Runs with PBEsol in VASP are used to determine the biaxial strain in the (100) plane at which AlGa2InSb4 (Pmm2) has a density of 5.444 g/cm³, within 0.008 g/cm³. Runs can be carried out at -2.25, -1.5, -0.75 and 0 %, and nowhere in between.

A first run at -1.5 % yields 5.389 g/cm³.

At this stage the result is too low. It is known that stretching a crystal usually lowers its density, so the search moved to -2.25 %, which gave 5.442 g/cm³. As this is within the tolerance around the target, the search ends.